At which biaxial strain in its plane does the electron affinity of MoO3 (single layer) reach 6.983 eV, within 0.010 eV? Calculations with rSCAN in VASP answer this. All calculations use crystal structures relaxed previously with PBEsol. The available settings are limited to 0, +0.75, +1.5 and +3 %.

At +0.75 %, the first result is 6.913 eV.
Too low, but the direction is not yet known, so the next run is at +1.5 %. It gives 6.848 eV.
A linear estimate points to roughly −0.06 %, so the next run is at the nearest setting, 0 %. It gives 6.983 eV.
This is within the tolerance. The search ends after three runs.